For TiSi2 (Cmcm), the question was at which strain along [010] under uniaxial stress its transverse strain would equal -0.166 %, to within 0.030 %. Runs with MACE-MPA-0 in MACE 0.3.16 were made to answer it. Runs could be performed only at -2, -1, +1 and +2 %.

The first run, at -1 %, gave 0.161 %. The result up to this point had been too high. As a crystal that is stretched in one direction usually shrinks across it, +2 % lay on the side that should correct this, and it gave -0.333 %. A linear estimate from the last two runs put the target at about +1.0 %, so the next run was made at the nearest available setting, +1 %. It gave -0.166 %. With -0.166 % at +1 %, the target was met, after three runs.